At which biaxial strain in its plane does the electron affinity of Ge2SeS (single layer) hit 3.356 eV, within 0.002 eV? We find out by running PBEsol calculations in VASP. We can run the calculations at -2, -1, 0, +1 and +2 % and at no other settings.

First up is 0 %, giving 3.363 eV.

Since the result is too high and a single run gives no direction, we add a run at -1 %, which gives 3.357 eV. Close enough to the target of 3.356 eV, so we are done after two runs.